The task is to find the strain along [110] under uniaxial stress that gives ZrPtGe (half-Heusler) a band gap of 1.19 eV, to within 0.01 eV. The band gap is calculated with PW91 in VASP 6.6.1. The settings open to calculation are -3, -2, -1 and 0 %.

At -1 %, the calculation yields 1.12 eV. This is too low. One run does not show which way to go, so a second run follows at 0 %. It gives 1.19 eV. With this result the target is met within the tolerance. In total the search took two runs.